The question for Ga2SbAs (R3m) is which pressure puts its volume per atom at 25.581 Å³, allowing 0.100 Å³ either way. We find out with PBE calculations in GPAW 26.7.0. Only the settings 0, 1.5, 3, 4.5 and 6 GPa were available for the calculations.

The first run, at 0 GPa, gives 26.963 Å³.
The value so far is too high. Since pressure lowers the volume per atom, the next setting should lie on the side that corrects this, so we try 3 GPa, which gives 25.628 Å³.
With this result inside the tolerance, we can stop the search.